The task is to find the biaxial strain in the (110) plane at which the mean nearest-neighbour distance of Sr2TiNbO6 (P4/mmm) reaches 2.131 Å, within 0.001 Å. This is determined by calculations with MACE-MPA-0 in MACE. Runs are limited to -2.4, -1.6, -0.8 and 0 %.

The search starts at 0 %, with a result of 2.146 Å. The last value is too high. Because stretching a crystal usually moves its atoms apart, the search moves to -1.6 %. The result there is 2.131 Å. The deviation from the target is within the tolerance, which ends the search.